### Screening crystals that contain indium for a specified band gap

Among 14 crystals that contain indium, we seek a band gap of 1.149 eV, within 0.100 eV. Each trial is one r2SCAN calculation in GPAW. The geometries come from an earlier relaxation with another method, PBEsol.

Known beforehand is the mean atomic mass of every candidate:

| candidate | mean atomic mass (u) |
|---|---|
| Al2InBi3 (P3m1) | 132.6 |
| Ga3In3Sb2P4 (Cm) | 76.8 |
| GaInN2 (I-42d) | 53.1 |
| GaIn3N4 (P3m1) | 58.8 |
| NbInC2 (P6_3mc) | 57.9 |
| ScAl2InN4 (Pm) | 33.7 |
| NbInO4 (Cmmm) | 45.3 |
| LuIn3 (Cu3Au type) | 129.9 |
| VInC2 (P6_3mc) | 47.4 |
| GaIn2SbP2 (P3m1) | 80.5 |
| AlGaIn2As4 (Pmm2) | 78.3 |
| GaInSbN (Pmm2) | 80.1 |
| Ga2InAsP2 (P3m1) | 65.2 |
| ScGaInBN4 (P2/m) | 37.0 |

Earlier results for crystals that contain indium show mean atomic mass and band gap mostly moving in opposite directions: a higher mean atomic mass, a smaller band gap. The next candidate is chosen accordingly.

Calculating GaIn2SbP2 first yields a band gap of 0.000 eV. Too low, so the next pick has a lower mean atomic mass: NbInO4, 45.3 u, giving 2.559 eV. By a straight line through the last two points, the target needs a mean atomic mass near 64.7 u. Ga2InAsP2, with 65.2 u, is closest among the rest and yields 1.186 eV. This is the one looked for. It agrees with 1.149 eV within the tolerance.